## Search among crystals of space group P-3m1 for a target basal-plane phonon-limited resistivity at 300 K

Which of 9 crystals of space group P-3m1 has a basal-plane phonon-limited resistivity at 300 K of 34.3 μΩ cm, within 1.0 μΩ cm? The search answers this by calculating one candidate at a time with r2SCAN in the unnamed code. Earlier calculations give the Drude plasma energy for every candidate. They are listed below.

| candidate | Drude plasma energy (eV) |
|---|---|
| ZrNb2C3 | 5.39 |
| Al3Pt2 | 5.54 |
| AuPdSn2 | 7.03 |
| Hf3C2N | 5.47 |
| Y3Sb2S | 3.36 |
| Sc3Sb2S | 3.23 |
| In3Ni2 | 5.16 |
| La3Sb2S | 2.86 |
| WMo2 | 7.90 |

Within crystals of space group P-3m1, the basal-plane phonon-limited resistivity at 300 K is mostly lower where the Drude plasma energy is higher. This rule from earlier results directs the search.

The first run is for WMo2. It gives 5.6 μΩ cm. This is below the target. The next crystal is In3Ni2, whose Drude plasma energy of 5.16 eV is lower. It gives 6.4 μΩ cm. The target is higher than this. A lower Drude plasma energy is needed. Sc3Sb2S, with 3.23 eV, yields 33.9 μΩ cm. This is within the tolerance. This crystal is the one sought.